# The electron affinity of films that contain potassium and the search for a target value

Sought: a crystal among 9 films that contain potassium with an electron affinity of 1.877 eV, to within 0.100 eV. Calculations use PBE in VASP, one candidate after another. Each candidate's mean nearest-neighbour distance is known from earlier calculations and appears in the following table.

```
candidate       crystal structure   film  mean nearest-neighbour distance (Å)
KSb(010)                   P2_1/c  7.1 Å                                3.147
K4NaCl5(11-20)               R-3m  4.4 Å                                2.898
KIO4(001)                  I4_1/a  9.7 Å                                1.978
KAg3Se2(100)                 C2/m  7.5 Å                                2.762
KSbS2(001)                   C2/c  5.9 Å                                2.623
K2PtSi2(11-20)              P-3m1  8.6 Å                                2.665
KNaSe(100)                   Pnma  8.1 Å                                2.979
KI(001)                 rock salt  7.2 Å                                3.540
KFeSe2(001)                  C2/c  5.2 Å                                2.539
```

Earlier results for films that contain potassium show that those with a larger mean nearest-neighbour distance mostly have a smaller electron affinity, and this guides the choice.

1. Calculated first, K2PtSi2(11-20) gives an electron affinity of 3.543 eV.
2. That is too high, so a crystal with a larger mean nearest-neighbour distance comes next: KSb(010), with 3.147 Å. It gives 2.918 eV.
3. The result is too high. Next is KI(001), whose mean nearest-neighbour distance is larger at 3.540 Å, and it gives 1.822 eV.

Its result matches the target of 1.877 eV within the tolerance, and the search stops after three runs.